Calculations with PET-MAD-S 1.6, run in UPET 0.3.1, were used to find the share of As replaced by N that brings the shear modulus of Ga3In2As5 (C2) to 46 GPa, allowing a deviation of 2 GPa. For this question the available runs cover 0, 40, 60, 80 and 100 % only.

At 80 %, the starting point, the calculation yields 69 GPa.

The value lies above the target. With only one point it is unclear in which direction to move, so the next run is at 100 %. It gives 83 GPa.

A straight line through the last two runs reaches the target at about 47 %. The nearest available setting is 40 %, which gives 47 GPa.

The search ends here, since 47 GPa at 40 % is within the tolerance. It took three runs.